The task: find the pressure at which PbClF (P4/nmm) has a mean nearest-neighbour distance of 2.7385 Å, give or take 0.0020 Å. Calculations with PET-OMat-S, run in UPET, will answer it. Keep in mind that runs can only be done at the following settings: 0, 1, 2 and 4 GPa.

To begin, a run at 0 GPa yields 2.7496 Å. So far the value is too high. Since pressure usually brings the atoms closer together, the next setting should lie on the side this points to, so we try 2 GPa. It gives 2.7252 Å. A straight line through the last two runs reaches the target at about 0.9 GPa. The nearest available setting is 1 GPa, which gives 2.7374 Å. That is within the tolerance, so 1 GPa is the answer, with 2.7374 Å after three runs.